There are 11 crystals that contain oxygen to choose from, and the one wanted has a density of 3.60 g/cm³, to within 0.20 g/cm³. Its density is found by calculations with PBE in VASP 6.6.1, done for one candidate after another. The table below lists the known mean atomic mass for each of the candidates.

```
candidate	structure	mean atomic mass (u)
Ga2O3	P1	37
Hf2NbO2	C2/m	96
La2O3	Pm-3m	65
CaRu2O5	P4/mmm	40
CdBi3O	P4/mmm	151
MgO	C2/m	20
Si4O	I-43m	26
ScHf2O2	P4mm	87
KTaO2	P-4m2	63
Li2ZnO2	P4/mbm	22
TaAlO3	P1	51
```

Among crystals that contain oxygen, a higher mean atomic mass has mostly been found together with a higher density in earlier results, so this helped decide which candidate to try next.

The first candidate is TaAlO3, and its density comes out as 7.62 g/cm³. The result lies above the target, so Li2ZnO2 is tried next, as its mean atomic mass is lower (22 u). It gives 4.00 g/cm³. The value is too high. The next choice is therefore MgO, which has a lower mean atomic mass of 20 u, and its result is 3.52 g/cm³. With this value inside the tolerance, this crystal is the one that was looked for.